Our task concerns PtBi2 (Pa-3). We look for the share of Bi replaced by Sb at which its formation energy is -0.506 eV/atom, within 0.008 eV/atom. The calculations use r2SCAN and run in the unnamed plane-wave code. Keep in mind that only a few settings are available. They are 0, 12.5, 62.5, 87.5 and 100 %.

The first run is at 87.5 %. It gives -0.487 eV/atom. The result is above the target. We do not yet know the direction to move. We try 62.5 % and get -0.418 eV/atom. From the last two runs, a linear estimate gives about 94 %. The nearest available setting is 100 %. It yields -0.527 eV/atom. Look at 87.5 % and 100 %. No other setting lies between them. The target of -0.506 eV/atom falls between their results. But both results miss the tolerance. So the search ends with 87.5 % as the closest, at -0.487 eV/atom. Drawing a straight line between the two results gives about 93 %.